For BiS2 (C2/m), the task is to tune the strain along [100] under uniaxial stress until the volume per atom is 23.075 Å³ to within 0.010 Å³. The calculations were done with PBEsol in VASP 6.6.1. Only -1.6, -0.8, 0, +0.8 and +1.6 % are available as settings for the runs, so intermediate values can't be checked directly.

First run: 0 %, giving 23.163 Å³. As the value is too high and stretching a crystal usually gives it more volume, the search shifts to -1.6 %. That run gave 23.074 Å³. That's within the tolerance, so the search is done. For exactly 23.075 Å³, interpolation between runs gives a setting of about -1.582 %.